### Finding a wanted minimum optical phonon frequency among crystals of space group P2_1

We search 10 crystals of space group P2_1 for one with a minimum optical phonon frequency of 163 cm⁻¹, within 3 cm⁻¹. Each candidate is calculated in turn with PET-OMat-S in UPET.

For each candidate the volume per atom is already known from earlier calculations:

| candidate | volume per atom (Å³) |
|---|---|
| Pt2Sb2PCl | 21.24 |
| NbMnSn2 | 19.58 |
| Ni2Sb2PCl | 18.29 |
| CoReGe2 | 14.08 |
| ZnTl2Br4 | 36.61 |
| NbMnGe2 | 15.90 |
| CrWO6 | 13.45 |
| Mn2AlP | 12.16 |
| GaRu2Bi | 17.08 |
| Pt4Si3Ge | 15.75 |

Earlier work on crystals of space group P2_1 shows that their minimum optical phonon frequencies mostly fall as their volumes per atom grow, so the volume per atom of a candidate is a fair guide to its minimum optical phonon frequency.

1. The search begins with GaRu2Bi. Its calculated minimum optical phonon frequency is 61 cm⁻¹.
2. This is too low, so we go to a crystal with a smaller volume per atom: CrWO6, whose volume per atom is 13.45 Å³. It gives 50 cm⁻¹.
3. The result for CrWO6 moved away from the target, against the rule of thumb. So the volume per atom is not all that counts. We continue the search. We need a higher value, so we choose Mn2AlP with its smaller volume per atom of 12.16 Å³. It gives 162 cm⁻¹.

So this is the crystal that matches the target of 163 cm⁻¹, and the search ends.